The task is to find, among 10 crystals of two elements, one with a volume per atom of 7.1 Å³ within 0.7 Å³. Candidates are calculated one after another using PBE in CP2K 2026.2.

Each candidate is listed below together with its mean atomic mass, which is known in advance.

| candidate | mean atomic mass (u) |
|---|---|
| Si11Sn (C2) | 36 |
| Nb3Sn (Cu3Au type) | 99 |
| GaSb (Pmmn) | 96 |
| TiH2 (fluorite) | 17 |
| SiPb (zinc blende) | 118 |
| NbMo2 (Fmmm) | 95 |
| Mn3Sb (Cu3Au type) | 72 |
| WSi2 (P6_422) | 80 |
| AgIr3 (P4/mmm) | 171 |
| SiSn7 (P-43m) | 107 |

For crystals of two elements, previous calculations suggest that the mean atomic mass and the volume per atom tend to rise together. We choose the next candidate on that basis.

For NbMo2, the first candidate, the calculated volume per atom is 16.4 Å³.

To bring the value down, we pick a crystal with a lower mean atomic mass: Si11Sn, at 36 u. This gives 21.5 Å³.

The result for Si11Sn moved away from the target, against the rule of thumb, so the mean atomic mass is not all that matters. The search continues. To bring the value down, we pick a crystal with a lower mean atomic mass: TiH2, at 17 u. This gives 7.2 Å³.

The target of 7.1 Å³ is met within the tolerance, so this is the crystal we wanted.